## Selecting from crystals of space group P1 by their formation energies

Which of 8 crystals of space group P1 has a formation energy of −0.898 eV/atom, within 0.070 eV/atom? To find out, the formation energy is calculated with SevenNet-l3i5+D3(BJ) in SevenNet 0.13.0 for one candidate at a time.

Earlier calculations give the mean nearest-neighbour distance of each candidate, as listed in the following table.

```
candidate,mean nearest-neighbour distance (Å)
ZrTi2Si3O12,1.69
Si11GeN16,1.73
Al2GaInN4,1.93
ZrSi4GeN8,1.76
Al5GaIn2Sb4As4,2.53
YTaBr3Cl5,2.45
SbAsP2,2.43
HfTiSi2N4O2,1.74
```

Among crystals of space group P1, a larger mean nearest-neighbour distance has mostly gone together with a higher formation energy in earlier results, and the search makes use of this.

1. The search starts with SbAsP2. Its formation energy is 0.031 eV/atom.
2. Above the target as it is, this result calls for a crystal with a smaller mean nearest-neighbour distance. The choice falls on Al2GaInN4, with 1.93 Å, which gives −0.874 eV/atom.

With this result inside the tolerance, the search among the crystals stops here.